**Finding the thickness of a film with (010) faces that gives CaHfSi2 (Amm2) a chosen density of states at the Fermi level**

Which thickness of a film with (010) faces gives CaHfSi2 (Amm2) a density of states at the Fermi level of 0.56 states/eV per atom, within 0.02 states/eV per atom? Calculations with LDA, carried out in VASP, settle this. Runs can be carried out at 4, 6, 8 and 10 Å, and at no other setting.

Starting at 4 Å, the calculation returns 0.92 states/eV per atom.

The opening run, at an outermost setting, returned a value above the target. All remaining candidates lie on one side of it. The search continues with 8 Å, which gives 0.68 states/eV per atom.

Since the last step fell short, the setting is pushed further to 10 Å. The result is 0.57 states/eV per atom.

This meets the target of 0.56 states/eV per atom within the tolerance. Three runs were needed in total.